# Searching among crystals of two elements for a chosen density

The aim is to find which of 11 crystals of two elements has a density of 1.835 g/cm³, within 0.400 g/cm³. The density is calculated with PBEsol in VASP, one candidate at a time.

For all candidates, the mean atomic mass is known in advance, as shown below.

```
candidate,structure,mean atomic mass (u)
AlNi3,Cu3Au type,50.8
KBr,zinc blende,59.5
PdS2,CdI2 type,56.8
HfC,rock salt,95.3
IrO2,Pa-3,74.7
CsN,rock salt,73.5
MgZn3,P-6m2,55.1
NiSi,Cm,43.4
Ca3Mg,Fm-3m,36.1
K3Na,Fm-3m,35.1
Ti3Cd,Cu3Au type,64.0
```

Earlier results for crystals of two elements show that those with a higher mean atomic mass mostly have a higher density. This trend guides the choice of the next candidate.

1. For NiSi, the first candidate, the result is 6.287 g/cm³.
2. To bring the value down toward the target, we move to a lower mean atomic mass with K3Na, whose mean atomic mass is 35.1 u. Its result is 0.966 g/cm³.
3. A straight line through the last two results puts the target at a mean atomic mass of about 36.5 u. Of the crystals left, Ca3Mg comes nearest (36.1 u), and it gives 1.719 g/cm³.

The result falls within the tolerance, so this crystal is the one sought, found after three runs.